Finding the pressure that gives AlP (zinc blende) a prescribed change in volume per atom

The change in volume per atom of AlP (zinc blende) is to be brought to −8.692 %, with a tolerance of 0.300 %, by varying the pressure. All values are obtained from GFN1-xTB calculations in tblite. The settings at which a calculation may be performed are restricted to 2, 4, 6 and 8 GPa.

The first run, at 2 GPa, gives −2.647 %. The value from the first run, made at a limiting setting, is too high. The search is thus confined to one side, and 4 GPa is tried next, giving −4.947 %. The linear estimate from the last two runs is about 7.3 GPa. Since 8 GPa is the nearest available setting, it is chosen, and it gives −8.745 %. The result agrees with the target within the tolerance, so the search is stopped after three runs.